To find which of 15 films that contain tin reaches an electron affinity of 4.9 eV within 0.1 eV, candidates are calculated in turn with r2SCAN in the unnamed plane-wave code. The calculations start from structures that had previously been relaxed with PBE. Earlier calculations provide the band gap for every candidate. These values are collected in the following table.

| candidate | crystal structure | film | band gap (eV) |
|---|---|---|---|
| Ge2Sn2C(010) | Cm | 5.9 Å | 0.48 |
| SiSnC2(11-20) | P6_3mc | 8.4 Å | 0.54 |
| Cs2SnI6(111) | Fm-3m | 7.0 Å | 0.97 |
| Mg2Zn3SnSe3S3(10-10) | P31m | 6.0 Å | 1.58 |
| ZnSnN2(100) | Pca2_1 | 8.9 Å | 0.25 |
| SnPb4S5(100) | I4/mmm | 8.5 Å | 1.42 |
| Si3GeSnC3(11-20) | P3m1 | 6.8 Å | 0.46 |
| Si3Ge2Sn2C3(11-20) | R3m | 7.3 Å | 0.28 |
| Ca2Zn3SnSb4(10-11) | – | 14 Å, Sn at the surface | 0.66 |
| GeSn4C3(11-20) | R3m | 7.5 Å | 0.56 |
| Ge2Sn(11-20) | P-3m1 | 4.3 Å, H-capped | 1.76 |
| Ge4Sn(100) | C2/m | 6.1 Å, H-capped | 1.34 |
| Si3Ge3Sn2C2(010) | Cm | 3.8 Å | 0.95 |
| Ge3Sn(11-20) | R3m | 8.5 Å, H-capped | 0.90 |
| Si2GeSn(11-20) | P3m1 | 4.1 Å, H-capped | 2.77 |

Among films that contain tin, a larger band gap has mostly gone together with a smaller electron affinity in earlier results, and the search uses this as a guide.

For SnPb4S5(100), the first candidate, the result is 3.2 eV.

Since the last result is too low, Si3Ge2Sn2C3(11-20) is chosen next for its smaller band gap of 0.28 eV. The calculation gives 4.3 eV.

The value is below the target. The next candidate therefore has a smaller band gap: ZnSnN2(100), at 0.25 eV, gives 4.9 eV.

Its result matches the target of 4.9 eV within the tolerance, so the search stops after three runs with this crystal.